This section concerns the pressure needed for the density of Zn2Hg2TeSe3 (Pm) to reach 7.29 g/cm³, within a tolerance of 0.04 g/cm³. I ran PBEsol calculations in the unnamed code at successive settings. Calculations can be carried out only at the following settings: 0, 2, 4, 6 and 8 GPa.

I began at 0 GPa and obtained 6.94 g/cm³. Given that pressure raises the density, and that the value so far was too low, the appropriate next setting was 4 GPa. At this setting I found 7.42 g/cm³. A linear estimate from the last two runs places the target near 2.9 GPa. I therefore ran at 2 GPa, the closest setting available, and obtained 7.20 g/cm³. Neither 2 GPa nor 4 GPa brought the result within the tolerance, although these adjacent settings bracket the target of 7.29 g/cm³. The best of the two is 2 GPa, at 7.20 g/cm³. By linear interpolation, the target would be met at approximately 2.8 GPa.

The table below lists all the runs described above in the order in which I carried them out.

| pressure (GPa) | density (g/cm³) |
|---|---|
| 0 | 6.94 |
| 4 | 7.42 |
| 2 | 7.20 |